In search of the right biaxial strain in the (10-10) plane: the minimum direct gap of CdTe (wurtzite)

For CdTe (wurtzite), I searched for the biaxial strain in the (10-10) plane that sets its minimum direct gap to 0.39 eV, within 0.01 eV, using PBEsol in Quantum ESPRESSO. I could only run the calculations at 0, +1, +2 and +3 %, so the answer has to come from those settings.

My first run, at 0 %, gives 0.66 eV. At the edge of the available range, the first setting gives a value above the target. The search is thus restricted to one side. Setting +1 % is tried next and yields 0.57 eV.

Fitting a straight line to the last two runs points to about +3.0 %. The nearest setting, +3 %, gives 0.39 eV. This falls within the tolerance, and I stopped there.